The task is to find the biaxial strain in the (001) plane at which Sc3Al3Ga2P8 (Cmm2) has a volume per atom of 22.19 Å³, within 0.03 Å³. The runs use PET-MAD-S 1.6 in UPET. At settings other than -1.6, -0.8, 0, +0.8 and +1.6 %, no runs are possible.

At -0.8 %, the first run gives 22.38 Å³.

Next step: -1.6 %, chosen because the value is too high and stretching a crystal usually gives it more volume. This run gives 22.20 Å³. The search therefore ends here, after two runs, with a result close enough to 22.19 Å³.